Target: a mean nearest-neighbour distance of 2.0156 Å, within 0.0400 Å. Candidates: 12 crystals of two elements. Each is calculated in turn with MS-B86bl in VASP 6.6.1. The mean atomic mass is known for all candidates and is given here.

| candidate | structure | mean atomic mass (u) |
|---|---|---|
| Zr3Sn | I4/mmm | 98.1 |
| TiTa | P4/mmm | 114.4 |
| WAs2 | C2/m | 111.2 |
| TiNb | P-3m1 | 70.4 |
| GaS | rock salt | 50.9 |
| Zr3Ag | I4/mmm | 95.4 |
| BeO | zinc blende | 12.5 |
| VW | Fd-3m | 117.4 |
| InAs | zinc blende | 94.9 |
| VCo | CsCl type | 54.9 |
| CdSe | R3m | 95.7 |
| TiN | P6_3/mmc | 30.9 |

Among crystals of two elements, those with a higher mean atomic mass mostly have a larger mean nearest-neighbour distance. The search uses this.

First candidate: TiNb, with 2.8771 Å. Too high, so the search moves to a lower mean atomic mass. BeO has 12.5 u and gives 1.6591 Å. Linear estimate: a mean atomic mass of about 29.4 u. Nearest remaining candidate: TiN, with 30.9 u. Result: 2.0304 Å. This is the crystal searched for. The search ends.